### A target change in volume per atom among bismuth-doped crystals

We are looking for a crystal among 14 bismuth-doped crystals whose change in volume per atom is 1.03 % to within 0.20 %. The change in volume per atom is calculated for one candidate after another, using MACE-MPA-0 in MACE 0.3.16. Before starting, it helps to look at the distance to the site's neighbours of the candidates, which earlier calculations have already provided.

| candidate | crystal structure | defect | mean distance to neighbours (Å) |
|---|---|---|---|
| OsSe2 | Pa-3 | Bi-doped, cell of 24 atoms | 2.643 |
| SiGe | Imm2 | Bi-doped, cell of 32 atoms | 2.704 |
| Zr4Pt3RuSi4 | Pm | Bi-doped, cell of 24 atoms | 2.858 |
| ZrHfO4 | I-4m2 | Bi-doped, cell of 30 atoms | 2.281 |
| GeO2 | P4_2/mnm | Bi-doped, cell of 24 atoms | 2.118 |
| HgTe | P3_221 | Bi-doped, cell of 24 atoms | 3.084 |
| TiZn2O4 | P4_322 | Bi-doped, cell of 28 atoms | 2.250 |
| SiB3 | Imma | Bi-doped, cell of 64 atoms | 2.180 |
| Mg3SeS2 | P3m1 | Bi-doped, cell of 24 atoms | 2.754 |
| ZrCo2Si2 | I4/mmm | Bi-doped, cell of 25 atoms | 3.011 |
| SiSn | R3m | Bi-doped, cell of 32 atoms | 2.886 |
| Lu2CdS4 | spinel | Bi-doped, cell of 28 atoms | 2.693 |
| Si2GeO6 | C2 | Bi-doped, cell of 36 atoms | 2.145 |
| Ba2SrTi3O9 | P3m1 | Bi-doped, cell of 30 atoms | 2.184 |

Earlier results for bismuth-doped crystals show that those with a larger distance to the site's neighbours mostly have a smaller change in volume per atom. We used this to guide our choice of candidates.

First we calculate Bi-doped SiGe, which gives 0.37 %. That is too low. The next candidate should have a smaller distance to the site's neighbours, so we choose Bi-doped OsSe2, with 2.643 Å, and obtain 2.39 %. From a linear estimate based on the last two results, a distance to the site's neighbours of about 2.684 Å should reach the target. The best match left is Bi-doped Lu2CdS4, at 2.693 Å, which gives 0.99 %. The crystal Bi-doped Lu2CdS4 meets the target with 0.99 %, after three runs.